Calculations in UPET 0.3.1 with PET-OMat-S give the density of one candidate at a time. The search covers 11 crystals of space group Cm. The target is 11.14 g/cm³, within 0.30 g/cm³. The table lists the known mean atomic mass of each candidate:

| candidate | mean atomic mass (u) |
|---|---|
| HfGeSn2N4 | 68.07 |
| Hf2Pt2SeS7 | 87.54 |
| Ga3AlN4 | 36.52 |
| Al5InAs5P | 54.61 |
| Al4W | 58.35 |
| Ta2W2Mo | 165.11 |
| ScAlGaInO6 | 35.25 |
| Ti2TaCo3 | 75.58 |
| Al4Ga4PN7 | 32.24 |
| Ta4AsP3 | 111.46 |
| ZrNb2MoN4 | 53.63 |

Earlier results for crystals of space group Cm show a trend. Those with a higher mean atomic mass mostly have a higher density. This guides the choice.

Candidate one is ZrNb2MoN4. Its calculated density is 7.96 g/cm³.

Below target, so the search turns to a higher mean atomic mass. Hf2Pt2SeS7 has 87.54 u and gives 6.68 g/cm³.

This goes against the rule of thumb. Hf2Pt2SeS7 moved the result away from the target. Other factors matter besides mean atomic mass. The search continues. Since the result is too low, I moved to a crystal with a higher mean atomic mass, namely Ta4AsP3 (111.46 u), which gives 11.34 g/cm³.

It meets the tolerance. This crystal is the answer, found after three runs.